I want to find the biaxial strain in the (100) plane at which ScGe (Cmcm) has an in-plane stress of −0.85 GPa, within 0.20 GPa. For this, I run MACE-MPA-0 calculations in MACE. The set of settings I can compute is fixed to -1, -0.5, +0.5 and +1 %, and no other setting can be checked.

Run 1 is at −1 %. It gives −1.86 GPa. So far the value is too low. It is known that more stretching needs more tensile stress. I therefore choose −0.5 % as the next setting and obtain −0.90 GPa. This is close enough to −0.85 GPa, so no further run is needed.